Searching crystals of space group Fdd2 that contain phosphorus for a target minimum direct gap

The task: find one of 9 crystals of space group Fdd2 that contain phosphorus whose minimum direct gap is 0.415 eV, within 0.070 eV. We calculate candidates one by one with PBEsol in VASP 6.6.1. For each candidate, earlier calculations provide the mean nearest-neighbour distance. We list these values below.

```json
[
  {"candidate": "HfP2S6", "mean nearest-neighbour distance (Å)": 2.08},
  {"candidate": "P2Se5", "mean nearest-neighbour distance (Å)": 2.17},
  {"candidate": "Ca3P4", "mean nearest-neighbour distance (Å)": 2.50},
  {"candidate": "Ba3P4", "mean nearest-neighbour distance (Å)": 2.63},
  {"candidate": "Sr3P4", "mean nearest-neighbour distance (Å)": 2.57},
  {"candidate": "P2O5", "mean nearest-neighbour distance (Å)": 1.51},
  {"candidate": "P2S5", "mean nearest-neighbour distance (Å)": 2.00},
  {"candidate": "ZrP2S6", "mean nearest-neighbour distance (Å)": 2.08},
  {"candidate": "TiP2S6", "mean nearest-neighbour distance (Å)": 2.07}
]
```

For crystals of space group Fdd2 that contain phosphorus, earlier results link the two properties: when the mean nearest-neighbour distance is larger, the minimum direct gap is mostly smaller. We choose candidates with this in mind.

1. We start with P2Se5. The result is 0.522 eV.
2. We need a lower value, so we move to a larger mean nearest-neighbour distance. Sr3P4 has 2.57 Å and gives 1.000 eV.
3. The rule of thumb fails for Sr3P4. Its value moves the wrong way. The mean nearest-neighbour distance explains only part of the trend. The search continues. We need a lower value, so we move to a larger mean nearest-neighbour distance. Ba3P4 has 2.63 Å and gives 0.396 eV.

This is within the tolerance of the target, and the search stops after three runs.